In this example, runs with PBE in CP2K are made at different settings of strain along [100] under uniaxial stress until the density of Mg4SiGe (P4/mmm) lies within 0.01 g/cm³ of 2.51 g/cm³. Only the settings -3, 0, +1.5 and +3 % can be computed.

At +1.5 %, the starting point, the result is 2.43 g/cm³. The current value is too low, and stretching a crystal usually lowers its density. Accordingly, 0 % is chosen next. It gives 2.46 g/cm³.

A straight line through the last two runs reaches the target at about -2.5 %. The nearest available setting is -3 %, which gives 2.51 g/cm³. Since this value is within the tolerance, no further run is needed. In total, the search took three runs.